**The effective electron mass of crystals of space group Cc: a search for a target value**

We seek, among 10 crystals of space group Cc, a crystal with an effective electron mass of 0.446 mₑ. A deviation of 0.010 mₑ is accepted. Each candidate is calculated separately with GLLB-SC, using GPAW. Before these calculations, all structures were relaxed with PBE.

The table below gives the band gap of each candidate, taken from earlier calculations.

```
candidate  band gap (eV)
Si2PbN4              1.7
GeSeS                3.3
Ga2Se3               2.0
BaSbCl               0.7
Ge2SnN4              1.7
GaSbSe3              2.1
BiSbSe3              1.5
SiGeN2O              6.0
BaPI                 1.1
ZnSnAsP              0.6
```

For crystals of space group Cc, earlier results indicate that the band gap and the effective electron mass tend to rise together. This informs which candidate to try.

The first candidate is BiSbSe3. Its effective electron mass comes out as 0.298 mₑ. This is too low. The next candidate should have a larger band gap. We take GeSeS, with a band gap of 3.3 eV. It gives 0.429 mₑ. The value is too low. A larger band gap is called for, so SiGeN2O comes next (6.0 eV). The result is 0.440 mₑ. The search is complete after three runs. This is the crystal sought.